Among 10 crystals of three elements, which one reaches a density of 3.644 g/cm³ within 0.300 g/cm³? PBEsol calculations in Quantum ESPRESSO test one candidate at a time.

The mean atomic mass of each candidate is already known:

```
candidate        mean atomic mass (u)
Mn2FeNi3 (Pmmm)                    57
TaNb2P3 (Fdd2)                     77
MgZn2S3 (P3m1)                     42
Bi4TeSe3 (R-3m)                   150
TiTaCo6 (P-6m2)                    73
CsS3Br (R3m)                       62
Ir3WO8 (Immm)                      74
PbZrO3 (Pnma)                      69
CaCN2 (R-3m)                       20
GaIn3N4 (Pc)                       59
```

The search is guided by a trend seen in earlier results for crystals of three elements: where the mean atomic mass is higher, the density is mostly higher as well.

The calculation for Ir3WO8 comes first and yields 11.396 g/cm³. The result is too high. A crystal with a lower mean atomic mass follows, CaCN2 at 20 u, and gives 2.333 g/cm³. A straight line through the two latest results gives about 28 u for the mean atomic mass. The nearest candidate left, MgZn2S3 at 42 u, gives 3.438 g/cm³. The result lies within the tolerance, so this crystal is the one sought. The search took three runs.